We ask at which strain along [001] under uniaxial stress the volume per atom of NaAlSi (P4/nmm) reaches 20.57 Å³, within 0.02 Å³, and answer with PBEsol calculations in VASP. Here the calculation accepts only a few settings, namely -0.75, 0, +0.75 and +1.5 %.

We begin at 0 %, which gives 20.48 Å³. The last value is too low, and stretching a crystal usually gives it more volume. So we step to +1.5 %, where the calculation returns 20.69 Å³.

A linear estimate from the last two runs points to about +0.64 %. We run at +0.75 %, the closest setting we have, and get 20.58 Å³. With this value inside the tolerance, the search is complete after three runs.